Finding the biaxial strain in the (0001) plane at which BaTiO3 (R3m) has the desired mean nearest-neighbour distance

Runs with PBEsol in GPAW were used to locate the biaxial strain in the (0001) plane at which the mean nearest-neighbour distance of BaTiO3 (R3m) equals 2.060 Å to within 0.001 Å. We can run the calculations at -1, 0, +1 and +2 % and at no other setting.

The first run, at 0 %, gives 2.068 Å. That is too high, and one run does not show which way to go, so the second run is at +1 %. It gives 2.064 Å. From the last two runs, a linear estimate lands at about +2.0 %. At +2 %, the closest setting available, the result is 2.060 Å. That is within the tolerance, so the search stops here.